**On the isotropic strain required for a chosen shortest interatomic distance in Cu3N (Pm-3m)**

The task is to determine the isotropic strain that brings the shortest interatomic distance of Cu3N (Pm-3m) to 1.892 Å ± 0.003 Å, by calculations with PBEsol in the unnamed plane-wave code. No setting other than 0, +0.6, +1.2, +1.8, +2.4 and +3 % is available for a run.

Run one is made at 0 % and gives 1.882 Å. The value so far is too low. Since stretching the lattice lengthens the bonds, the next setting is +1.2 %. It gives 1.905 Å. The last two runs, joined by a straight line, meet the target near +0.52 %. Of the available settings, +0.6 % is closest. It gives 1.894 Å. The search ends here, after three runs. The result is within the tolerance.